### A search of crystals of space group Pmm2 for a specified shear modulus

We search among 12 crystals of space group Pmm2 for a crystal with a shear modulus of 91.48 GPa, within 2.00 GPa. We calculate the shear modulus for one candidate at a time with MACE-MPA-0+D3(BJ) in MACE.

We list the volume per atom of all candidates, taken from earlier calculations, in the table below.

| candidate | volume per atom (Å³) |
|---|---|
| WMo3S8 | 17.9 |
| ZrHfSeO3 | 16.1 |
| Ga2In2Sb3As | 30.1 |
| KLaZr2O6 | 14.5 |
| Al2In2Bi3P | 31.1 |
| Al2Ga4Sb3P3 | 24.0 |
| Zn2Cd2GePbO8 | 12.9 |
| AlGaIn2Sb3As | 29.9 |
| Al2GaInSb4 | 30.2 |
| SrZr2PbO6 | 14.8 |
| SiGe3Sn4O16 | 10.8 |
| MgSn3O4 | 17.7 |

The choice of candidates follows a trend seen in earlier results for crystals of space group Pmm2. In these, a larger volume per atom usually comes with a lower shear modulus. The first candidate is AlGaIn2Sb3As, whose shear modulus comes out at 21.35 GPa. This is too low, so we turn to a crystal with a smaller volume per atom: SiGe3Sn4O16, with a volume per atom of 10.8 Å³, gives 92.67 GPa. The crystal thus meets the target of 91.48 GPa, and no further candidate is needed.